Strain along [010] under uniaxial stress and the minimum direct gap of NaLaZn2Cd2P4 (Pm)

This section determines the strain along [010] under uniaxial stress at which the minimum direct gap of NaLaZn2Cd2P4 (Pm) reaches 1.104 eV, within 0.010 eV. The question is answered by calculations with HSE06@PBE in GPAW. The calculations rest on crystal structures obtained beforehand by relaxation with PBEsol. For this purpose, computations are limited to the values 0, +1, +2 and +3 %.

At 0 %, the first run produces a value of 1.326 eV.

A result above the target at the outermost setting leaves only one direction open for the search. The calculation proceeds to +2 %, which gives 1.185 eV.

According to a linear estimate from the last two runs, the target lies at about +3.1 %. The calculation is carried out at +3 %, the nearest available setting, and produces 1.108 eV.

The target is thereby reached within the tolerance, and the search closes after three runs.